A band gap of 6.38 eV, within 0.20 eV, is sought among 9 crystals of space group Ima2. For this purpose, the candidates are calculated individually with SIESTA at the PBE level.

The following table lists the mean nearest-neighbour distance of the candidates as determined in earlier calculations.

```
candidate  mean nearest-neighbour distance (Å)
MgZnO2                                    2.00
Ba2In2O5                                  2.25
FeNiB                                     2.14
Ta2NbCN2                                  2.11
SiO2                                      1.64
Zn2SeS                                    2.38
Sn2TeS3                                   2.68
Sr2In2O5                                  2.20
SiGeO4                                    1.67
```

Candidates were chosen with reference to earlier results for crystals of space group Ima2, which show that a larger mean nearest-neighbour distance mostly goes with a smaller band gap. The calculation for SiGeO4, chosen as the first candidate, gives 3.76 eV. This result is too low, so a crystal with a smaller mean nearest-neighbour distance is taken next: SiO2, with a mean nearest-neighbour distance of 1.64 Å. It gives 6.39 eV. As this value lies within the tolerance of the target, the search among the crystals was concluded with this candidate.